Among 8 crystals of space group P-42m that contain oxygen, we look for a minimum direct gap of 3.9 eV, within 0.2 eV. Calculations with PBEsol in VASP handle one candidate at a time. Earlier calculations already give the formation energy of each candidate. The table below lists them.

```
candidate  formation energy (eV/atom)
Ag8SO3                          -0.06
ZrHf2SiO8                       -3.43
Zr3HfO8                         -3.57
Cu8SO3                          -0.32
ZrHf3O8                         -3.62
ZrHf2GeO8                       -3.19
Li8SO3                          -1.46
Au8SO3                           0.08
```

For crystals of space group P-42m that contain oxygen, the formation energy and the minimum direct gap tend to move in opposite directions. Earlier results show that a higher formation energy mostly means a smaller minimum direct gap. The search follows that hint.

Starting with ZrHf3O8, we get 4.4 eV. The result is too high. The next pick is ZrHf2GeO8, with a higher formation energy of -3.19 eV/atom. It returns 4.0 eV. The result falls within the tolerance. This is the crystal the search set out to find.